Target: a band gap of 1.781 eV, within 0.200 eV, from a pool of 11 crystals of three elements. Each run covers one candidate, using SCAN in GPAW. Geometries were relaxed with PBEsol before the runs reported here. Below, every candidate appears with its known mean atomic mass.

```
candidate         mean atomic mass (u)
Hg8Se3S5 (P3m1)                 125.12
YCu2Ge2 (I4/mmm)                 72.25
Zr2HfO6 (I4/mmm)                 50.77
Al3GaSb4 (P-43m)                 79.71
Al5GaN6 (P3m1)                   24.06
Ti2SiGe (P-6m2)                  49.11
InBP2 (P-4m2)                    46.89
Zr3HfO8 (P-4m2)                  48.35
MnGeO3 (R-3)                     35.11
TaNbC2 (R-3m)                    74.47
Cu6AsP (P4/mmm)                  60.90
```

Guiding the search is a trend seen earlier in crystals of three elements, whose members with a higher mean atomic mass mostly show a smaller band gap.

The first candidate is Cu6AsP, with a band gap of 0.000 eV.

With the result too low, we turn to MnGeO3, which has a lower mean atomic mass (35.11 u). Result: 1.644 eV.

With this result, the crystal that was looked for is found after two runs.